How a crystal with a target effective electron mass is picked out from crystals of four elements

The question is which of 12 crystals of four elements has an effective electron mass of 0.26 mₑ, within 0.02 mₑ. It is answered by calculating the effective electron mass of the candidates one by one, with LDA in SIESTA 5.4.2. The crystal structures used here had been relaxed beforehand with a different method, PBEsol.

The minimum direct gap of each candidate is known from earlier calculations and is listed in the following table.

| candidate | structure | minimum direct gap (eV) |
|---|---|---|
| ScZnInO4 | R3m | 1.90 |
| Al2InSbAs2 | I-4m2 | 0.64 |
| Al3Ga2As4N | I-4m2 | 0.39 |
| Zn3Pb3SeS5 | P3m1 | 1.17 |
| YSc2Ga3N6 | Cm | 1.08 |
| AlGaInAs3 | Imm2 | 0.45 |
| AlGa2In2P5 | R3m | 0.87 |
| Cs2Ca2BrCl5 | Cmmm | 4.86 |
| NbVAg2O6 | Fm-3m | 0.30 |
| Na6AsPO8 | P23 | 3.21 |
| Mg6TeSe4S | P3m1 | 1.52 |
| TiMn2SnO6 | R3 | 0.67 |

Among crystals of four elements, a larger minimum direct gap has mostly been found together with a larger effective electron mass in earlier results. The search is guided by this rule.

To begin with, the effective electron mass of AlGa2In2P5 is calculated. It is 0.10 mₑ. A larger minimum direct gap should bring the value up, so Mg6TeSe4S is chosen, with 1.52 eV. Its result is 0.19 mₑ. A straight line through the last two results puts the target at a minimum direct gap of about 2.03 eV. Of the remaining candidates, ScZnInO4 comes nearest, with 1.90 eV, and gives 0.26 mₑ. With this crystal the target is reached, so no further candidates need to be calculated.